The aim is to find the biaxial strain in the (11-20) plane at which CaZnO2 (P3m1) has a minimum direct gap of 1.641 eV, to within 0.007 eV. Each run uses LDA in VASP. No setting other than -4.5, -3, -1.5 and 0 % is available for a run.

A first calculation at 0 % yields 1.689 eV. A value too high at the extreme setting leaves settings on one side only. Of these, -1.5 % comes next. Its result is 1.645 eV. The target was 1.641 eV. This result is within the tolerance, so no further run is needed.